This search looked for a crystal among 8 crystals that contain sulfur with an effective electron mass of 0.464 mₑ, within 0.020 mₑ. The effective electron mass was computed one candidate at a time, with PBE in FLEUR. The crystal structures used here had been relaxed beforehand with LDA.

Earlier calculations had given the band gap for each candidate, as shown in the following table.

```
candidate,band gap (eV)
Ga2CS (R3m),0.8
SrCaS2 (R-3m),2.3
NbIrS (Pmn2_1),0.4
NaTaSeS (P-6m2),0.6
FeRuS4 (P2/m),0.7
Zr2SN2 (P6_3/mmc),0.6
MgHgS2 (R3m),0.9
CdZnS2 (P-4m2),1.6
```

Among crystals that contain sulfur, a larger band gap had mostly come with a smaller effective electron mass in earlier results, so this trend was followed when picking candidates.

The first calculation was for MgHgS2, and the result was 0.119 mₑ. To bring the value up, a candidate with a smaller band gap was needed. The choice was NaTaSeS, at 0.6 eV, and its result was 0.471 mₑ. This crystal was therefore the one sought, found after two runs.